Screening crystals of the ReO3 type for a given density

Among 10 crystals of the ReO3 type, we look for a density of 5.389 g/cm³ within 0.100 g/cm³, calculating one candidate after another with PBE in VASP. The known mean atomic mass of all candidates is listed in the following table.

```json
[
  {"candidate": "Si3As", "mean atomic mass (u)": 39.8},
  {"candidate": "CdTe3", "mean atomic mass (u)": 123.8},
  {"candidate": "LiSb3", "mean atomic mass (u)": 93.1},
  {"candidate": "MoSe3", "mean atomic mass (u)": 83.2},
  {"candidate": "Ho3N", "mean atomic mass (u)": 127.2},
  {"candidate": "InSb3", "mean atomic mass (u)": 120.0},
  {"candidate": "Al3Cl", "mean atomic mass (u)": 29.1},
  {"candidate": "AlC3", "mean atomic mass (u)": 15.8},
  {"candidate": "TaI3", "mean atomic mass (u)": 140.4},
  {"candidate": "Si3Cl", "mean atomic mass (u)": 29.9}
]
```

For crystals of the ReO3 type, earlier results link a higher mean atomic mass to a higher density in most cases. Candidates are picked with this in mind.

We begin with MoSe3, which gives 4.568 g/cm³. The result falls short of the target. We move to a higher mean atomic mass and take LiSb3 (93.1 u), which yields 4.918 g/cm³. A linear estimate from the last two results gives a mean atomic mass of about 106.4 u. The closest remaining candidate is InSb3, at 120.0 u, which yields 4.164 g/cm³. With InSb3, the result moved away from the target despite its mean atomic mass. The mean atomic mass is therefore not all that counts, and we continue. To raise the value, the next candidate has a higher mean atomic mass. This is TaI3 at 140.4 u, giving 5.332 g/cm³. The result is close enough to 5.389 g/cm³, and this crystal completes the search.